Screening crystals that contain sodium for a target formation energy

This section follows a search through 9 crystals that contain sodium for a formation energy of −0.453 eV/atom, with a tolerance of 0.100 eV/atom, where each candidate was calculated in turn with MACE-MPA-0 in MACE 0.3.16. Known from earlier work, the mean nearest-neighbour distance of each candidate appears in the table below.

```
candidate    structure  mean nearest-neighbour distance (Å)
Na4Bi3SbSe8       R-3m                                 2.97
NaAlTeS           Pmm2                                 2.51
BaNaCeNbO6       F-43m                                 2.24
Na3PS4         P-42_1c                                 2.37
Na3Bi         P6_3/mmc                                 3.20
Na3LiCu4O4        Imm2                                 1.99
Na2Sn5Bi        I4/mmm                                 3.36
Na2La2SeO3        Imm2                                 2.44
NaLaZr2O6         Cmmm                                 2.20
```

Earlier results for crystals that contain sodium show that those with a larger mean nearest-neighbour distance mostly have a higher formation energy, and this guided the choice of candidates.

The search begins with Na3LiCu4O4, which gives a formation energy of −1.113 eV/atom. Since the result lies below the target, the next candidate has a larger mean nearest-neighbour distance. It is BaNaCeNbO6, at 2.24 Å, and it gives −2.928 eV/atom. That BaNaCeNbO6 moves the result away from the target shows that the mean nearest-neighbour distance is not the only factor at work, and the search carries on. Being too low, the result leads to Na3Bi, a candidate with a larger mean nearest-neighbour distance of 3.20 Å. Its calculation gives −0.385 eV/atom. This is the crystal that was sought, and the search ends here.